For SiGeN2F2 (Cmmm), the pressure was sought at which the lattice parameter a equals 5.8315 Å, within 0.0030 Å. The answer was obtained from PBE+D3(BJ) calculations in GPAW 26.7.0. The answer has to be looked for among 0, 1.5, 3, 4.5 and 6 GPa, since runs are possible at these settings only.

At 4.5 GPa, the first run gave 5.8423 Å. Because the result so far was too high and pressure usually shortens the lattice parameters, 6 GPa was chosen next. It gave 5.8300 Å. This lies within the tolerance, and the search was stopped after two runs.